### On the strain along [001] under uniaxial stress required for a prescribed uniaxial stress of Mg2SiGeO6 (Cc)

The question addressed here is at which strain along [001] under uniaxial stress the uniaxial stress of Mg2SiGeO6 (Cc) reaches −3.33 GPa, within 0.50 GPa. It is answered by MACE-MPA-0 calculations in MACE. Calculations can be carried out only at -2.4, -1.2, +1.2 and +2.4 %.

The first run, at +1.2 %, gives 2.03 GPa.

The current value is too high. It is known that more stretching needs more tensile stress. The search therefore moves to −2.4 %, which yields −4.59 GPa.

A straight line through the last two runs reaches the target at about −1.7 %. The nearest available setting, −1.2 %, gives −2.26 GPa.

The search ends without a suitable setting. Although −3.33 GPa lies between the results for the adjacent settings −2.4 % and −1.2 %, both fall outside the tolerance. The nearer result is that for −1.2 %, −2.26 GPa, and a straight line between the two reaches the target at about −1.8 %.

The runs described above are listed below in the order in which they were performed.

| strain (%) | uniaxial stress (GPa) |
|---|---|
| 1.2 | 2.03 |
| −2.4 | −4.59 |
| −1.2 | −2.26 |